## Selecting from crystals that contain cobalt by formation energy

The task is to find, among 12 crystals that contain cobalt, a crystal with a formation energy of -0.29 eV/atom, within 0.03 eV/atom. Each candidate is calculated in turn with PBE in VASP. For each candidate, the mean nearest-neighbour distance is known from earlier calculations and appears below.

```
candidate   structure  mean nearest-neighbour distance (Å)
TiCoNiSi6        P3m1                                2.336
FeCoNi2B4          Pm                                1.953
Co7Ru            Amm2                                2.463
CoPdSiGe       Pmn2_1                                2.378
Co2RuSi       Heusler                                2.498
MnFe2Co8Ni       Cmm2                                2.463
CoPdPt2Si4         Pm                                2.375
Li2TiCoAs2      P-4m2                                2.564
AlCoNi             Cm                                2.426
CoNiMo2Si8       P2/m                                2.334
CoAg2Sn            Pm                                2.721
CoCuAg           P3m1                                2.579
```

In earlier results for crystals that contain cobalt, mean nearest-neighbour distance and formation energy mostly rise together: a larger mean nearest-neighbour distance tends to mean a higher formation energy.

The first candidate is CoPdSiGe, with a formation energy of -0.38 eV/atom. Too low. We move to AlCoNi, whose mean nearest-neighbour distance is larger at 2.426 Å, and get -0.30 eV/atom. This is close enough, so the search ends with this crystal after two runs.